## Finding the biaxial strain in the (10-10) plane that gives Al2GaN3 (P-3m1) a chosen minimum direct gap

Which biaxial strain in the (10-10) plane gives Al2GaN3 (P-3m1) a minimum direct gap of 5.0 eV? The tolerance is 0.1 eV. Runs with HSE06@PBE in GPAW 26.7.0 settle this. Relaxation of the structures was done separately, with PBEsol. Runs are available only at the following settings: 0, +1.2, +2.4 and +3.6 %.

The first run, at +3.6 %, gives 4.7 eV. The first setting tried was the outermost one available. The value it produced was too low. Only one direction is left open. The next run uses +1.2 % and returns 5.2 eV.

The last two runs define a straight line. It meets the target at about +2.2 %. At +2.4 %, the nearest setting, the value is 4.9 eV. The result matches the target of 5.0 eV within the tolerance. The search stops after three runs.